Target: a maximum zone-centre phonon frequency without LO shift of 319.4 cm⁻¹ for FeNi3 (Cu3Au type), with a tolerance of 0.5 cm⁻¹. We vary the biaxial strain in the (001) plane and calculate each case with EAM in LAMMPS 22 Jul 2025. Only -1.2, 0, +1.2 and +2.4 % are possible settings for a run here.

The first calculation is at 0 %, and it gives 311.2 cm⁻¹. The value falls short, but one run gives no direction. At +2.4 % we get 310.1 cm⁻¹.

The result moved away from the target, so the next run is at −1.2 %, the other way: 319.1 cm⁻¹. This is close enough to 319.4 cm⁻¹, within the tolerance. The search ends after three runs.